**Tuning the lattice parameter c of Al2In2SbN3 (P3m1) through the pressure**

The task is to find the pressure at which Al2In2SbN3 (P3m1) has a lattice parameter c of 14.553 Å, within 0.010 Å. Calculations with r2SCAN+D3(BJ), run in VASP, provide the answer. The available runs cover 0, 0.5, 1 and 2 GPa and nothing in between.

At 0 GPa, the first calculation yields 14.657 Å. The value so far is too high. Since pressure usually shortens the lattice parameters, the next setting to try is 0.5 GPa, which gives 14.603 Å. A linear estimate from the last two results points to about 0.96 GPa. We run the nearest available setting, 1 GPa, and get 14.547 Å. With the target reached within the tolerance, no further runs are needed. In total the search took three runs.

For reference, the runs appear below in the sequence in which they were made.

| pressure (GPa) | c (Å) |
|---|---|
| 0 | 14.657 |
| 0.5 | 14.603 |
| 1 | 14.547 |